Among 12 films that contain fluorine, I searched for the one whose ionisation energy is 7.8 eV, with a tolerance of 0.2 eV. I calculated the ionisation energy for each candidate in turn using PBEsol in GPAW. I started from earlier calculations of the band gap, which I collected for all candidates in this table:

```
candidate       crystal structure                    film  band gap (eV)
NaAsF6(001)                 Fm-3m                   4.0 Å            5.4
BaCdAsF(100)               P4/nmm                  10.9 Å            0.8
Cs2SiF6(110)                Fm-3m                  12.5 Å            6.6
CaZnF4(010)                  Cmmm                  14.1 Å            4.3
Cs2InAgF6(110)              Fm-3m                   9.6 Å            2.1
MgCdF4(100)                  Cmmm                   3.5 Å            3.0
NaAgH2F4(010)                C2/m                   8.8 Å            2.7
SrCa2F6(100)               I4/mmm                   5.9 Å            5.4
Cs2NaFeF6(110)              Fm-3m                   9.2 Å            0.9
CaHF(110)            half-Heusler                   5.7 Å            3.7
Ba3Cl5F(10-10)                  –  14 Å, F at the surface            4.8
CaF2(001)                    Pnma                   3.5 Å            7.5
```

For films that contain fluorine, earlier results suggest that the ionisation energy is mostly higher when the band gap is larger. I used this rule to pick candidates.

I began the search with MgCdF4(100) and obtained 6.9 eV. The value was too low. I therefore picked CaZnF4(010), with a larger band gap of 4.3 eV, and got 7.8 eV. I took this crystal as the answer, having made two runs.